Tuning of ZnTe (zinc blende) toward a target mean nearest-neighbour distance by means of the shear strain between [110] and [001]

Calculations with HSE06, performed in VASP 6.6.1, are used to find the shear strain between [110] and [001] that brings the mean nearest-neighbour distance of ZnTe (zinc blende) to 2.650 Å within 0.001 Å. Runs can be carried out at 0, +1.2, +2.4 and +3.6 % and at no other settings.

At 0 %, a value of 2.660 Å is obtained.

A value that was too high was obtained at the extreme setting used first, so that only one side of the range was left to be searched. The calculation with +2.4 % gave 2.650 Å.

This is within the tolerance of the target, 2.650 Å, and the search was ended after two runs.